Locating the biaxial strain in the (0001) plane at which LaCo3B4O12 (R32) attains a given volume per atom

At which biaxial strain in the (0001) plane does the volume per atom of LaCo3B4O12 (R32) come to 9.463 Å³, to within 0.010 Å³? This question is addressed through PBEsol calculations carried out in GPAW 26.7.0. It should be noted that results can be obtained only at 0, +1, +2 and +3 %.

The initial run was made at +2 % and produced 9.383 Å³. It is established that stretching a crystal usually gives it more volume. Given that the value so far is too low, the next setting to examine is +3 %, and its result is 9.464 Å³. This lies within the tolerance of the target, and the search is concluded after two runs. An interpolation between the runs indicates that a value of exactly 9.463 Å³ corresponds to roughly +2.99 %.